For NbNi3 (I4/mmm), the strain along [001] under uniaxial stress was sought at which the transverse strain equals 0.7 %, within 0.1 %. The answer was obtained from r2SCAN calculations in VASP. No runs can be made at settings other than -2, -1, +1 and +2 %.

The search was started at +1 %, where -0.3 % was obtained. So far the value is too low. The next setting, -1 %, was picked on the side indicated by the fact that a crystal that is stretched in one direction usually shrinks across it, and it gave 0.3 %. From a straight line through the last two runs, the target is expected at about -2.3 %. The closest available setting is -2 %, and it gave 0.7 %. With this result the target of 0.7 % is reached within the tolerance, and the search was ended after three runs.